**Adjusting the share of Er replaced by Y to obtain a chosen volume per atom for ErNiSb (half-Heusler)**

This study searches for the share of Er replaced by Y that brings the volume per atom of ErNiSb (half-Heusler) to 20.417 Å³, to within 0.007 Å³, using PBEsol calculations in VASP. Runs can be performed at 0, 50, 75 and 100 %, and at no settings in between.

The search begins at 50 %, with a result of 20.506 Å³. This is too high, and a single run does not show which direction to go, so a second run is made at 0 %. It gives 20.413 Å³. This is within the tolerance of the target, so the search ends here. Interpolation between the calculated runs gives about 2.2 % as the setting for exactly 20.417 Å³.